At which biaxial strain in the (0001) plane does the volume per atom of Si5Ge2Sn (P3m1) come to 22.731 Å³, within 0.060 Å³? We answer this with PET-OMat-S calculations in UPET. The settings we can compute are limited to -1.6, -0.8, 0, +0.8 and +1.6 %.

The first run, at -0.8 %, gives 22.583 Å³. With the value too low at this point, the physics helps: stretching a crystal usually gives it more volume. Following that, the next setting is +0.8 %, which gave 23.158 Å³. The target lies between the results at -0.8 % and +0.8 %, so we try 0 %, which lies between them. It gives 22.866 Å³. This one does not resolve. The target, 22.731 Å³, falls between the results for the neighbouring settings -0.8 % and 0 %, and both are outside the tolerance. 0 % is the closer of the two, giving 22.866 Å³. A straight-line estimate places the target at about -0.38 %.